## Dependence of the mean nearest-neighbour distance of CdSe (zinc blende) on the pressure

The question here is which pressure gives CdSe (zinc blende) a mean nearest-neighbour distance of 2.54 Å, within 0.01 Å. It is answered by a series of PBEsol calculations in VASP. Calculations are available only at the settings 0, 2, 4, 6 and 8 GPa.

A first calculation at 0 GPa gives a value of 2.64 Å.
It is established that pressure usually brings the atoms closer together. Since the value so far is too high, the search moved to 4 GPa, where the calculation gave 2.58 Å.
From the last two runs, a linear estimate puts the target at roughly 6.7 GPa. At 6 GPa, the nearest setting available, the result is 2.56 Å.
The last two results, joined by a straight line, point to about 8.0 GPa. Since the nearest available setting is 8 GPa, the next run is made there. It gives 2.54 Å.
At 8 GPa, the value of 2.54 Å lies within the tolerance, so 8 GPa is the answer. In total, four runs were needed.